We have 11 crystals of three elements. We want one with a shear modulus of 103.73 GPa, give or take 4.00 GPa. Each candidate is calculated separately with optB88-vdW in VASP 6.6.1.

The next table shows one known value per candidate. It is the volume per atom, taken from earlier calculations.

```
candidate                  volume per atom (Å³)
TaAlRu2 (Heusler)                        14.768
V2CN (P-6m2)                             10.356
TaNbW2 (Heusler)                         16.970
Pb2TeSe (R-3m)                           32.289
LiMgBi (half-Heusler)                    26.356
TaNiSi (half-Heusler)                    15.188
AlRu2Mo (Heusler)                        14.303
LiInAg2 (Heusler)                        18.163
Pb3SeS2 (P-3m1)                          27.712
WSiGe (I4mm)                             14.768
CaTiO3 (cubic perovskite)                11.592
```

Here is a useful pattern from earlier results. Among crystals of three elements, the shear modulus is mostly lower when the volume per atom is larger. This guides the search. First we calculate AlRu2Mo. The result is 74.67 GPa. The value lies below the target. The next candidate should have a smaller volume per atom. V2CN has 10.356 Å³, and it gives 101.28 GPa. This is the crystal we were looking for. The search stops here.